The task is to find, among 10 single layers, one with an effective hole mass of 0.18 mₑ ± 0.04 mₑ. The candidates are calculated one after another with r2SCAN+rVV10 in the unnamed code.

For each candidate, the table lists the minimum direct gap obtained in earlier calculations.

| candidate | minimum direct gap (eV) |
|---|---|
| ZnPbO2 | 3.65 |
| V2O5 | 2.76 |
| PbBi2Te4 | 1.53 |
| W4S3O5 | 1.99 |
| MoTe4Br | 1.33 |
| BN | 5.37 |
| WMoTe4 | 1.17 |
| Th2SeS5 | 2.46 |
| PtSn2Se3S3 | 1.53 |
| SnBiSbTe4 | 0.90 |

Among single layers, earlier results show a common trend: the larger the minimum direct gap, the larger the effective hole mass, in most cases. This trend directs the search.

1. The search begins with ZnPbO2, and the result is 0.55 mₑ.
2. A candidate with a smaller minimum direct gap should bring the value down. The next one is V2O5, whose minimum direct gap is 2.76 eV, and it gives 3.41 mₑ.
3. The result for V2O5 moved away from the target, contrary to the rule of thumb. The minimum direct gap is therefore not all that determines the result. The search continues. A candidate with a smaller minimum direct gap should bring the value down. The next one is SnBiSbTe4, whose minimum direct gap is 0.90 eV, and it gives 0.18 mₑ.

This matches the target of 0.18 mₑ within the tolerance. The crystal sought has been found.